At what biaxial strain in the (0001) plane does the volume per atom of Y3InN4 (R-3m) reach 14.030 Å³ within 0.050 Å³? Runs with PBE in the unnamed code settle this. Calculations are available only at -2.4, -1.2, 0, +1.2 and +2.4 %, so the answer must be chosen from these settings.

The first run, at 0 %, gives 14.300 Å³. It is known that stretching a crystal usually gives it more volume. The present value is too high, so the search moves to -1.2 % and obtains 14.048 Å³. This meets the target: at -1.2 %, the value is 14.048 Å³, found after two runs.